## How the strain along [010] under uniaxial stress must be set to reach the wanted density in TaNbO5 (C2/m)

Problem: at which strain along [010] under uniaxial stress does the density of TaNbO5 (C2/m) reach 6.20 g/cm³, to within 0.01 g/cm³? This is answered by calculations with PBEsol in VASP. Calculations can only be run at the following settings: -3.6, -2.4, -1.2 and 0 %.

At 0 % the result is 6.09 g/cm³.
At present the value is too low. It is known that stretching a crystal usually lowers its density, so the search moves to -1.2 %. This gives 6.15 g/cm³.
A linear estimate from the last two runs puts the target near -2.2 %. We take the closest setting, -2.4 %, and obtain 6.20 g/cm³.
The target of 6.20 g/cm³ is met at -2.4 % (6.20 g/cm³), after three runs.